This section records a search for the biaxial strain in the (001) plane at which the density of Si5GeN8 (Pm) equals 3.586 g/cm³ to within 0.010 g/cm³. All runs used PET-OMat-S in UPET. Calculations are possible at -2, -1, 0, +1 and +2 % only, and at no other setting.

The first run, at 0 %, gives 3.522 g/cm³.

So far the value is too low. Since stretching a crystal usually lowers its density, I moved to -2 %, which gives 3.617 g/cm³.

The linear estimate from the last two runs is about -1.3 %. I used -1 %, the nearest setting available, and it gives 3.569 g/cm³.

No available setting meets the target. The results for the neighbouring settings -2 % and -1 % enclose 3.586 g/cm³, yet both fall outside the tolerance. I list -1 % as the closest, with 3.569 g/cm³, and linear interpolation between the two gives about -1.4 %.